## Screening of crystals of space group R-3m for a target maximum zone-centre phonon frequency without LO shift

Calculations with SevenNet-l3i5 in SevenNet 0.13.0 are made, candidate by candidate, to find which of 12 crystals of space group R-3m reaches a maximum zone-centre phonon frequency without LO shift of 1131.94 cm⁻¹ within 20.00 cm⁻¹.

Listed below is the mean nearest-neighbour distance of every candidate, as known from earlier calculations.

| candidate | mean nearest-neighbour distance (Å) |
|---|---|
| K4CdP2 | 2.93 |
| InCu2N | 2.27 |
| Al2BiP | 2.68 |
| CrAgO2 | 2.05 |
| HfGeN2 | 2.29 |
| Nb8C5 | 2.20 |
| MgGeO2 | 2.20 |
| Hf5CN4 | 2.26 |
| AlIn4N5 | 2.28 |
| NiW | 2.65 |
| TiSiO4 | 1.70 |
| LiEuO2 | 1.96 |

Earlier results for crystals of space group R-3m show that those with a larger mean nearest-neighbour distance mostly have a lower maximum zone-centre phonon frequency without LO shift. For crystals of space group R-3m, this is used to guide the choice.

A value of 506.70 cm⁻¹ is calculated for the first candidate, HfGeN2.

As the last value lies below the target, TiSiO4, with a smaller mean nearest-neighbour distance of 1.70 Å, follows. It yields 1132.54 cm⁻¹.

This is the crystal that was looked for. The search is concluded after two runs.